Our goal here is a density of 4.586 g/cm³ for ScN (rock salt), within 0.020 g/cm³. We vary the biaxial strain in the (001) plane and calculate each setting with PBEsol in VASP 6.6.1. Here the calculations cover -3, -1.5, 0, +1.5 and +3 % and no other settings.

At 0 %, our first calculation gives 4.378 g/cm³. Right now we are too low. Here the physics helps: stretching a crystal usually lowers its density. That points us to −1.5 %, which gives 4.477 g/cm³.

If we draw a straight line through the last two points, it reaches the target near −3.2 %. We run the closest available setting, −3 %, and get 4.580 g/cm³. Close enough: the result sits within the tolerance, so the search ends here.

The table below lists every run from above, in the order we ran them.

| strain (%) | density (g/cm³) |
|---|---|
| 0 | 4.378 |
| −1.5 | 4.477 |
| −3 | 4.580 |